Target: work function of Ac (fcc) equal to 2.610 eV, within 0.006 eV. The thickness of a film with (110) faces needed is found from r2SCAN calculations in the unnamed plane-wave code. Runs are possible only at the following settings: 5.9, 7.8, 9.8 and 11.7 Å.

At 9.8 Å, 2.713 eV is obtained. Above target. To learn the direction, 7.8 Å is tried next: 2.712 eV. The last step went the right way but not far enough, so 5.9 Å is tried next. It gives 2.613 eV. This meets the target of 2.610 eV within the tolerance. No further runs were made.